At which share of Ta replaced by Sb does the lattice parameter a of NaTaO3 (Pnma) reach 5.552 Å, within 0.001 Å? This is answered here by calculations with SevenNet-0 in SevenNet. Calculations are available only at the following settings: 0, 25, 50, 75 and 100 %.

The first run, at 25 %, gives 5.570 Å.

Since the result is too high and a single run gives no direction, the next calculation is at 75 %. The result is 5.552 Å.

This is within the tolerance, so the search ends here.